### Searching crystals that contain carbon for a wanted density

The task is to find which of 11 crystals that contain carbon has a density of 2.43 g/cm³, within 0.40 g/cm³. For this, the density of one candidate after another is calculated with PBE, using VASP. The table below gives the known mean atomic mass of all candidates.

```
candidate,mean atomic mass (u)
NbCrC3 (P-6m2),36.2
WCF2 (P4/mmm),58.5
BeC (P-1),10.5
RuC2 (I4_1/amd),41.7
GeB2C3 (P-3m1),21.7
PtC2 (Pnnm),73.0
Ta5C (P-6m2),152.8
ZrTa2C2 (C2/m),95.4
HfC (WC type),95.3
Si2C (rutile),22.7
HfC (Pc),95.3
```

The choice of candidates can be guided by earlier results for crystals that contain carbon. In those, the density was mostly higher when the mean atomic mass was higher. A value of 3.10 g/cm³ is obtained for Si2C, the first candidate. The value is too high. The next candidate is therefore GeB2C3, whose mean atomic mass of 21.7 u is lower, and 3.88 g/cm³ is found for it. For GeB2C3, the result moved away from the target rather than towards it. It can be seen that mean atomic mass is not the only thing that matters. The search is therefore carried on. A lower mean atomic mass should bring the value down, so BeC is chosen, with 10.5 u. Its result is 2.60 g/cm³. This result lies within the tolerance, and the search among the crystals is stopped here after three runs.